**A target defect formation energy sought within point defects in crystals that contain nitrogen**

Which of 13 point defects in crystals that contain nitrogen has a defect formation energy of 8.89 eV, to within 0.40 eV? Candidates are calculated one after another with PET-OMat-S+D3(BJ) in UPET. The outward shift of the neighbours of each candidate is known from earlier calculations and is listed below.

| candidate | crystal structure | defect | mean outward shift of neighbours (Å) |
|---|---|---|---|
| Al3Ga2InN6 | Cm | Al vacancy (site 2 of 3), cell of 35 atoms | 0.21 |
| Ge3N4 | P6_3/m | N vacancy (site 2 of 2), cell of 27 atoms | -0.09 |
| Mg2SiSnN4 | I-4 | Sn vacancy, cell of 31 atoms | 0.20 |
| Al2GaInN4 | P-42m | N-on-Al antisite, cell of 32 atoms | 0.09 |
| Al3InN4 | P-43m | Al-on-In antisite, cell of 32 atoms | -0.20 |
| Ge3Sn3N8 | Pm | Sn vacancy (site 1 of 3), cell of 27 atoms | 0.00 |
| Ga3AlN4 | Cm | Ga vacancy (site 3 of 6), cell of 31 atoms | 0.18 |
| GaAl3N4 | P-43m | Al vacancy, cell of 31 atoms | 0.19 |
| ZrBrN | Pmmn | Br vacancy, cell of 23 atoms | 0.09 |
| AlIn5N6 | P3m1 | In vacancy (site 1 of 5), cell of 35 atoms | 0.15 |
| ZrIN | R-3m | Zr vacancy, cell of 23 atoms | 0.17 |
| Al2GaB3P3N3 | P-62m | Al-on-B antisite (site 2 of 2), cell of 36 atoms | -0.06 |
| ScAlInN3 | P3m1 | N vacancy (next to 3 In and 3 Sc), cell of 23 atoms | -0.01 |

The search is guided by earlier results for point defects in crystals that contain nitrogen: in these, a larger outward shift of the neighbours is mostly accompanied by a higher defect formation energy.

The initial calculation, for the Sn vacancy in Ge3Sn3N8, returns 8.04 eV. Too low. The search turns to the N-on-Al antisite in Al2GaInN4, whose outward shift of the neighbours of 0.09 Å is larger, and finds 8.64 eV. This lies within the tolerance around the target of 8.89 eV, so this crystal is the one sought. The search required two runs.